Calculations with r2SCAN+rVV10 in the unnamed plane-wave code are used to find, among 10 silver-doped crystals, one with a substitution energy of 5.14 eV within 0.40 eV. Each calculation treats a single candidate.

Values of the distance to the site's neighbours are available for every candidate from prior calculations. They are given in the table.

| candidate | crystal structure | defect | mean distance to neighbours (Å) |
|---|---|---|---|
| CoPtO2 | R-3m | Ag-doped, cell of 28 atoms | 2.0913 |
| ZnSnAs2 | I-42d | Ag-doped, cell of 32 atoms | 2.5297 |
| AlCuPt2 | P4/mmm | Ag-doped, cell of 32 atoms | 2.7483 |
| SrTiO3 | I4/mcm | Ag-doped, cell of 40 atoms | 2.0311 |
| ZnCu2SiTe4 | I-42m | Ag-doped, cell of 32 atoms | 2.7223 |
| RuO2 | P4_2/mnm | Ag-doped, cell of 24 atoms | 2.1564 |
| ZrZn2 | cubic Laves | Ag-doped, cell of 24 atoms | 2.6179 |
| SnO | P4/nmm | Ag-doped, cell of 32 atoms | 2.4639 |
| MnNiHO3 | Cmc2_1 | Ag-doped, cell of 24 atoms | 2.1238 |
| PbTiO3 | P4mm | Ag-doped, cell of 40 atoms | 2.0514 |

In earlier results for silver-doped crystals, the distance to the site's neighbours and the substitution energy mostly move in opposite directions, a larger distance to the site's neighbours corresponding to a lower substitution energy. This trend directs the search.

Ag-doped ZnCu2SiTe4 is calculated first and gives 0.83 eV.

The value lies below the target. Choosing a smaller distance to the site's neighbours, the next candidate is Ag-doped SnO at 2.4639 Å, giving 1.84 eV.

This is too low, so a crystal with a smaller distance to the site's neighbours is taken next: Ag-doped RuO2, with a distance to the site's neighbours of 2.1564 Å. It gives 2.97 eV.

Being below the target, the result points to a crystal with a smaller distance to the site's neighbours. For Ag-doped SrTiO3, with 2.0311 Å, the calculation gives 11.81 eV.

A straight line through the last two results places the target at a distance to the site's neighbours of about 2.1256 Å. Of the remaining candidates, Ag-doped MnNiHO3 comes nearest (2.1238 Å), and it gives 5.18 eV.

This crystal is therefore the one sought, and the search ends.